This search goes through 15 crystals that contain carbon to find one with a shear modulus of 58.9 GPa, within 5.0 GPa. The shear modulus is calculated with PET-OMAD-S in UPET, one candidate at a time. Before we start, let's look at the formation energy of each candidate, as found in earlier calculations.

| candidate | formation energy (eV/atom) |
|---|---|
| TaVC2 (P-6m2) | −0.4920 |
| Hf2SiC (Pmc2_1) | −0.4818 |
| ZrNb3CN3 (Amm2) | −1.2512 |
| Si14GeC (P-42m) | 0.0628 |
| TiMoCN (R3m) | −0.8706 |
| Sr6TeCN2 (P4/mmm) | −0.4239 |
| Ta2NbV3C6 (P-6) | −0.0731 |
| Ta2NbCN2 (Pm) | −0.9612 |
| ZrSiGeC (R3m) | −0.0140 |
| TiGeSnC (P3m1) | 0.4483 |
| Si5C (P3m1) | 0.2369 |
| HfTa6NbC4 (Cm) | −0.6464 |
| Nb4CN2 (I4/mmm) | −1.0173 |
| TiC (zinc blende) | −0.1169 |
| Mo6C5 (C2/m) | −0.0562 |

Here a trend helps: among crystals that contain carbon, a higher formation energy mostly goes with a lower shear modulus, according to earlier results. This guides which candidate to try next.

As a first try, Ta2NbV3C6 gives 111.4 GPa. Because the result is too high, we choose TiGeSnC, whose formation energy of 0.4483 eV/atom is higher. Its result is 28.5 GPa. A straight line through the last two results puts the target at a formation energy of about 0.2571 eV/atom. Among the crystals left, Si5C comes nearest (0.2369 eV/atom), and it gives 58.1 GPa. Here we have found the crystal we wanted, after three runs.